The question here is which of 9 crystals that contain indium reaches a maximum zone-centre phonon frequency without LO shift of 342.32 cm⁻¹, within 10.00 cm⁻¹. Candidates are calculated one after the other with PET-OMAD-S, using UPET 0.3.1.

The table below lists the mean atomic mass of each candidate, which was known before the search began.

\begin{tabular}{lrr}
\hline
candidate & structure & mean atomic mass (u) \\
\hline
AlInGe4N2 & P-6m2 & 57.54 \\
InAgS2 & P3m1 & 71.70 \\
Sc3GaInN5 & R3m & 38.94 \\
Y2InPdGe4 & P4/mmm & 86.20 \\
InP & P4\_2/mnm & 72.90 \\
AlGa2In3P6 & C222 & 58.06 \\
AlGa5In2P8 & P3m1 & 53.31 \\
AlGaInAs3 & P3m1 & 72.72 \\
In4Sb3As & Amm2 & 112.44 \\
\hline
\end{tabular}

Among crystals that contain indium, earlier results suggest that the maximum zone-centre phonon frequency without LO shift mostly falls as the mean atomic mass rises. The search uses this to choose the next candidate.

1. For the first candidate, Sc3GaInN5, the calculation gives 655.34 cm⁻¹.
2. To bring the result down, the search picks a crystal with a higher mean atomic mass: Y2InPdGe4 (86.20 u). It gives 216.72 cm⁻¹.
3. A linear estimate from the last two results places the target near a mean atomic mass of 72.67 u. The closest remaining candidate is AlGaInAs3, at 72.72 u. It gives 354.84 cm⁻¹.
4. Drawing a straight line through the last two points gives a mean atomic mass of roughly 73.94 u for the target, and the nearest remaining candidate, InP (72.90 u), yields 338.19 cm⁻¹.

This crystal meets the target of 342.32 cm⁻¹, which ends the search.